Finding the biaxial strain in its plane that gives MoSe2 (single layer) a target film height

This workflow looks for the biaxial strain in its plane that brings the film height of MoSe2 (single layer) to 3.294 Å, with a tolerance of 0.007 Å. The calculations use PBEsol in GPAW. Calculations are possible at -3, -1.5, 0, +1.5 and +3 %. Settings in between these values are not covered.

The search starts at 0 %, where the result is 3.329 Å. This is above the target, and a single run does not show which way to move, so a second run is made at +1.5 %. It gives 3.294 Å. The search is complete after two runs, because this value is within the tolerance.